At which strain along [001] under uniaxial stress does the volume per atom of W3MoTe8 (Pm) reach 24.747 Å³, within 0.020 Å³? Calculations with PBE+D3(BJ) in GPAW 26.7.0 answer this question. Only the following settings are available for the runs: 0, +0.75, +1.5 and +2.25 %.

The search begins at 0 %, which gives 24.401 Å³. It is known that stretching a crystal usually gives it more volume. As the current value is too low, the next setting is +0.75 %, and it gives 24.522 Å³. The last two runs, joined by a straight line, point to about +2.14 %. Taking the nearest setting, +2.25 %, gives 24.757 Å³. With this, the search is complete after three runs.